The aim is to find the thickness of a film with (100) faces at which Al2O3 (C2/m) has a minimum direct gap of 4.43 eV, to within 0.01 eV. Each trial setting is calculated with PBEsol using VASP. Runs are available at 5.7, 11.5, 17.2 and 22.9 Å and at no other settings.

The first run, at 5.7 Å, gives 4.24 eV. With the starting setting at the edge of what is available and its result below the target, the search can only proceed in one direction. It moves to 17.2 Å, where the calculation returns 4.47 eV. Between 5.7 Å and 17.2 Å the result crosses the target, so the next run is at 11.5 Å. It gives 4.43 eV. This is within the tolerance, so the search is complete.

The following table gathers the runs described above, kept in the order in which they were done.

| thickness (Å) | minimum direct gap (eV) |
|---|---|
| 5.7 | 4.24 |
| 17.2 | 4.47 |
| 11.5 | 4.43 |